Target: an ionisation energy of 5.500 eV, within 0.030 eV. Candidates: 13 films that contain mercury. Each is calculated in turn with PBEsol in Quantum ESPRESSO 7.5. The table below gives the band gap of every candidate. These values come from earlier calculations.

| candidate | crystal structure | film | band gap (eV) |
|---|---|---|---|
| Mg2ZnHgSe4(010) | Cm | 10.5 Å | 1.640 |
| Hg5Te3Se2(11-20) | R3m | 9.0 Å | 0.562 |
| HgS(110) | zinc blende | 4.2 Å | 1.161 |
| ZnHgS2(11-20) | P3m1 | 3.9 Å | 2.186 |
| Hg3SeS2(010) | Cm | 12.6 Å | 0.320 |
| HgCdSe2(11-20) | P3m1 | 6.5 Å | 1.356 |
| MgHg4Te5(100) | I-4m2 | 9.2 Å | 0.766 |
| MgHg4S5(100) | I-4m2 | 4.1 Å | 1.328 |
| ZnHgSeS(11-20) | R3m | 4.1 Å | 1.710 |
| ZnCdHgSe3(11-20) | P3m1 | 10.5 Å | 0.938 |
| ZnBeHgTe3(010) | Cm | 6.4 Å | 1.482 |
| ZnHg2Te2S(010) | Imm2 | 6.6 Å | 0.529 |
| Cd2HgTe2Se(11-20) | P3m1 | 9.0 Å | 1.023 |

Trend for films that contain mercury: larger band gap, mostly higher ionisation energy. Used to guide the search.

1. The search starts with ZnHgSeS(11-20). The result is 5.697 eV.
2. That is too high. So the next candidate has a smaller band gap: HgCdSe2(11-20), with 1.356 eV. It gives 5.670 eV.
3. The result is above the target. HgS(110) has a smaller band gap (1.161 eV) and is tried next. It gives 5.509 eV.

This is the crystal searched for. The search ends.